### Looking through crystals that contain molybdenum for the right formation energy

To find which of 10 crystals that contain molybdenum reaches a formation energy of -0.290 eV/atom (within 0.030 eV/atom), I calculated candidates one after the other using PET-MAD-S 1.6 in UPET. Here is the volume per atom for each candidate, taken from earlier calculations:

| candidate | volume per atom (Å³) |
|---|---|
| MgNbMo2 (P2/m) | 16.8 |
| TaWMoAs3 (Amm2) | 16.6 |
| WMoC (Pca2_1) | 12.4 |
| AlMo6Si (Pm-3) | 14.9 |
| Ti2Mo (P-3m1) | 16.4 |
| Ta2MoCN2 (Amm2) | 11.4 |
| AlMo3 (Immm) | 15.5 |
| NbMo2N3 (P6_3/mmc) | 10.3 |
| ZrNbMo2 (P2/m) | 17.7 |
| Ti2VMoN4 (Cm) | 9.4 |

Among crystals that contain molybdenum, a larger volume per atom has mostly gone with a higher formation energy in earlier results. That steered which candidate I picked next.

MgNbMo2 came first and gave 0.198 eV/atom.

Since the result was too high, I moved to a crystal with a smaller volume per atom, AlMo6Si (14.9 Å³), and got -0.293 eV/atom.

This one fits, and the search ended after two runs.